Target: an electronic permittivity of 4.55, within 0.05, among 11 crystals that contain oxygen. Each candidate is calculated in turn with r2SCAN in the unnamed plane-wave code.

Known values of the band gap, from earlier calculations, are as follows.

```
candidate          band gap (eV)
Cs2Pb2O3 (R-3m)             1.64
LaInO3 (R-3c)               3.62
Al3GaO6 (R-3)               5.73
ScAlSb2O6 (R3m)             3.72
Lu4SO5 (C2)                 4.11
Sr2HfGeO6 (Fm-3m)           5.38
TeO2 (P2_12_12_1)           3.49
Sc2TiSnO7 (Cm)              4.69
Sc2GaInO6 (R3)              3.96
NaNbO3 (C2/c)               4.17
LiAlO2 (I-42d)              5.91
```

Within crystals that contain oxygen, the band gap and the electronic permittivity have tended to move in opposite directions: those with a larger band gap mostly have a lower electronic permittivity. This informs the choice. LaInO3 was calculated first and gives 4.49. The value is below target. A smaller band gap should help, so TeO2 (band gap 3.49 eV) was run next and gives 4.57. This is the crystal the search was looking for, so it ends here.